### Screening crystals that contain titanium for a given shear modulus

A shear modulus of 143.0 GPa, within 5.0 GPa, is the target. The 10 candidates are crystals that contain titanium, and each is calculated individually with PET-OMAD-S in UPET. For each candidate, the formation energy is available from earlier calculations. The table that follows gives these values.

```
candidate,formation energy (eV/atom)
Hf2TiNb2N5 (I4mm),-1.6445
HfTiTa2Si8 (Pm),-0.5352
TiIr3 (I4/mmm),-0.5995
TiNbAlC (P-6m2),-0.6892
ZrTiGe2 (P4/mmm),-0.6247
Ti2CdPb (Pmmm),0.0046
Ti2VCN2 (I4mm),-1.4029
Ti2Ru3MoSi3 (Amm2),-0.7249
Zr3TiC4 (Pm-3m),-0.8670
TiTaAl2Ru4 (R-3m),-0.7548
```

The choice of candidates rests on earlier results for crystals that contain titanium. In these, the shear modulus is mostly lower where the formation energy is higher.

The first candidate, TiNbAlC, gives 105.2 GPa. Being below the target, this calls for a candidate with a lower formation energy. Zr3TiC4, at -0.8670 eV/atom, gives 145.4 GPa. The result meets the target of 143.0 GPa within the tolerance. This crystal is the one sought, and the search ends after two runs.